**Selecting a crystal by elastic constant C12 from crystals with the zinc-blende structure**

The question here is which of 12 crystals with the zinc-blende structure has an elastic constant C12 of 45.5 GPa, within 4.0 GPa. I calculated the elastic constant C12 for one candidate at a time with PBEsol in VASP 6.6.1. Earlier calculations provide the following values of the mean nearest-neighbour distance for the candidates.

\begin{tabular}{lr}
\hline
candidate & mean nearest-neighbour distance (Å) \\
\hline
ZnTe & 2.628 \\
AgTe & 2.685 \\
HgSe & 2.661 \\
SnC & 2.180 \\
CdTe & 2.812 \\
CuTe & 2.508 \\
MgS & 2.446 \\
PtGe & 2.403 \\
ScN & 2.099 \\
CuO & 1.930 \\
MnTe & 2.704 \\
SiSn & 2.597 \\
\hline
\end{tabular}

Earlier results for crystals with the zinc-blende structure show that those with a larger mean nearest-neighbour distance mostly have a lower elastic constant C12, and I used this to guide the choice.

I began with CdTe, which gave 35.6 GPa.

As the result was below the target, the next candidate needed a smaller mean nearest-neighbour distance. MnTe, with 2.704 Å, gave 27.8 GPa.

MnTe did not follow the expected trend, and its result lies further from the target. Factors other than the mean nearest-neighbour distance evidently play a part. With the result too low, a smaller mean nearest-neighbour distance was called for, and SiSn (2.597 Å) came next, giving 43.4 GPa.

This crystal is the one that was sought, and the search ended after three runs.